At which biaxial strain in the (0001) plane does the density of W2Mo3N5 (P-6m2) attain 11.91 g/cm³, within a tolerance of 0.03 g/cm³? This question is addressed by PBEsol calculations in VASP. The available runs are restricted to settings of -1.6, -0.8, 0, +0.8 and +1.6 %.

A first calculation is made at -0.8 %, giving 12.17 g/cm³. The value obtained so far is too high. Since stretching a crystal usually lowers its density, the next run used +0.8 %, which gave 11.92 g/cm³. This value lies within the tolerance, and the search therefore ends after two runs.